Target: a minimum direct gap of 7.724 eV for ZnCO3 (R-3c), within 0.008 eV. Setting varied: biaxial strain in the (0001) plane. Each run is calculated with PBE0@PBE in GPAW 26.7.0. These calculations start from structures relaxed with another method, r2SCAN. The workflow accepts -0.8, 0, +0.8 and +1.6 % as settings and no others.

A first calculation at 0 % gives 7.743 eV. The result lies above the target. To find the direction, a second run at +0.8 % is needed, and it gives 7.719 eV. This value is close enough to the target, and the search stops here.